**Dependence of the lattice parameter a of Al4Te2SeS (P3m1) on the pressure**

For Al4Te2SeS (P3m1), the pressure is varied until the calculated lattice parameter a equals 3.810 Å within 0.008 Å. All runs use PBE+D3(BJ) in VASP 6.6.1. Calculations are available only at the settings 0, 2, 4 and 8 GPa.

The search begins at 0 GPa, where the result is 3.859 Å. The value so far is too high. Since pressure usually shortens the lattice parameters, the next run used 2 GPa, which gave 3.811 Å. This meets the target of 3.810 Å within the tolerance, and the search concludes after two runs.